Using PBE in Quantum ESPRESSO 7.5, I calculate the static permittivity of one candidate at a time until one of 11 crystals that contain nitrogen reaches 4.84, within 0.80. The table shows the band gap of the candidates, taken from earlier calculations.

```
candidate  structure  band gap (eV)
GeC2N4         Pn-3m            4.5
BN          wurtzite            5.2
NaSiGeN3          Cm            2.9
YAlN2          P-4m2            0.8
Mg4ZrN4        P-43m            2.4
GaN        NiAs type            1.1
Ga3AlN4        P-43m            2.2
Ba2NF          P-3m1            1.6
AlBN2          P-4m2            3.1
Be2AlN2Cl      P-6m2            0.9
NaNO3           R-3c            3.0
```

Earlier results on crystals that contain nitrogen link a larger band gap to a lower static permittivity in most cases, and I rely on that when picking candidates.

The first candidate is YAlN2. Its static permittivity comes out as 12.24. To bring the value down, I go to a crystal with a larger band gap: Ba2NF (1.6 eV). It gives 24.36. The rule of thumb fails for Ba2NF: its result lies further from the target. So the band gap is only part of the picture, and I keep searching. To bring the value down, I go to a crystal with a larger band gap: AlBN2 (3.1 eV). It gives 10.53. Too high, so the next candidate should have a larger band gap. I pick GeC2N4, with 4.5 eV, which gives 4.85. This crystal meets the requirement, so no further candidates need to be checked.